Selection by ionisation energy among films with (001) faces that contain oxygen

The ionisation energy of 12 films with (001) faces that contain oxygen is computed candidate by candidate at the HSE06@PBE level in GPAW 26.7.0 until a value of 9.3 eV within 0.1 eV is obtained. Prior to these calculations, all structures were relaxed with PBE. The following table lists the candidates together with their band gap, taken from earlier calculations.

| candidate | crystal structure | film | band gap (eV) |
|---|---|---|---|
| Hf2Ge3O10(001) | – | 7 Å, Hf at the surface | 3.0 |
| TaNO(001) | P2_1/c | 5.1 Å | 3.1 |
| SrSnO3(001) | Pnma | 5.8 Å | 3.5 |
| KSeClO3(001) | – | 7 Å, Se at the surface | 2.3 |
| SiO2(001) | rutile | 5.4 Å | 6.1 |
| HfSiO4(001) | P2_1/c | 5.0 Å | 5.0 |
| ZnSn2O5(001) | Cmcm | 10.4 Å | 2.2 |
| ZrO2(001) | P2_1/c | 8.0 Å | 5.8 |
| PbSeO3(001) | P2_1/m | 12.8 Å | 4.5 |
| SrO(001) | rock salt | 7.8 Å | 3.7 |
| TeO2(001) | P2_12_12_1 | 8.8 Å | 4.1 |
| BiAsO4(001) | I4_1/a | 8.9 Å | 3.9 |

For films with (001) faces that contain oxygen, it is known from earlier results that the ionisation energy is mostly higher where the band gap is larger. This relation is applied when candidates are chosen.

The search begins with TeO2(001), for which an ionisation energy of 7.9 eV is calculated.

The result lies below the target, and the next candidate is therefore ZrO2(001), whose band gap is larger at 5.8 eV. A value of 8.4 eV is obtained.

The value falls short of the target, so a candidate with a larger band gap is chosen. For SiO2(001) (6.1 eV), 9.3 eV is obtained.

With this value, the target of 9.3 eV is reached, and this crystal was taken as the answer after three runs.